This search looks for the strain along [111] under uniaxial stress giving BeSe (zinc blende) a band gap of 2.25 eV, with a tolerance of 0.02 eV. Each run is a PBE+D3(BJ) calculation in VASP. We can run at -3.6, -2.4, -1.2 and 0 % and at no other settings.

The first run, at 0 %, gives 2.58 eV.

As the opening run used the end-most setting and the result was too high, the search can only go one way from here. -2.4 % gave 2.37 eV.

By a linear estimate the target sits at about -3.8 %, so the next run is at the nearest available setting, -3.6 %. Result: 2.25 eV.

That is within the tolerance of the target, so the search stops here after three runs.